For Zn2GaPN4 (I-4), the volume per atom is to be brought to 11.20 Å³, within 0.01 Å³, by choosing the biaxial strain in the (001) plane. Calculations with optPBE-vdW in VASP at different settings settle the question. Calculations are available only at 0, +1, +2 and +3 %, so the answer has to be chosen from among these settings.

Starting at 0 %, the result is 11.01 Å³.

We know that stretching a crystal usually gives it more volume. With the value so far too low, this tells us to continue with +2 %, and that run yields 11.20 Å³.

That is close enough to the target, and the search is complete after two runs.